Here it is shown how the number of layers can be found at which the band gap of PtO2 (CdI2 type) equals 1.36 eV to within 0.02 eV. Each run is a calculation with WC in SIESTA 5.4.2. Before these calculations, the crystal structures had been relaxed with PBE+D3(BJ). For this question, the settings at which runs can be carried out are 1, 2, 3 and 5 layers, and no others.

At 5 layers, the first run gives 1.30 eV.

A value that is too low was found at the first setting, which lies at the edge of the available range. All remaining candidates are on one side of it. 2 layers is therefore chosen, and the result is 1.45 eV.

At 2 layers and 5 layers, one result is above the target and the other below it. A run at 3 layers, between the two, gives 1.36 eV.

This is within the tolerance, so the search is complete.